### Identifying a crystal with a prescribed maximum zone-centre phonon frequency without LO shift among crystals of space group R3m that contain germanium

The question considered here is which of 11 crystals of space group R3m that contain germanium reaches a maximum zone-centre phonon frequency without LO shift of 229.7 cm⁻¹ to within 10.0 cm⁻¹. Calculations in MACE with MACE-MPA-0 address it, candidate by candidate.

Each candidate is listed below together with its mean atomic mass, which is already known.

| candidate | mean atomic mass (u) |
|---|---|
| GeTe | 100.11 |
| Hf4NiPt3Ge4 | 137.37 |
| ZrGe5Sn4 | 92.92 |
| GeSn2C | 80.52 |
| Ge2Sn5Pb3 | 136.04 |
| Si2Ge5Sn3 | 77.54 |
| Ge4Sn | 81.85 |
| CdGeN2 | 53.26 |
| Ba4GeTe4Se | 121.13 |
| TaCoSi2Ge2 | 73.55 |
| ZrSi4Ge5 | 56.67 |

The choice of candidates draws on earlier results for crystals of space group R3m that contain germanium, which indicate that a higher mean atomic mass mostly goes together with a lower maximum zone-centre phonon frequency without LO shift.

The first candidate is Si2Ge5Sn3, with a maximum zone-centre phonon frequency without LO shift of 377.4 cm⁻¹. Since the result exceeds the target, the next candidate is chosen with a higher mean atomic mass. This is GeTe, with a mean atomic mass of 100.11 u, and its calculation yields 140.3 cm⁻¹. Linear estimation from the two latest results indicates a mean atomic mass of about 91.60 u. Of those remaining, ZrGe5Sn4 (92.92 u) is the nearest, and it gives 233.5 cm⁻¹. The result matches the target of 229.7 cm⁻¹ within the tolerance, so this crystal is identified as the one sought.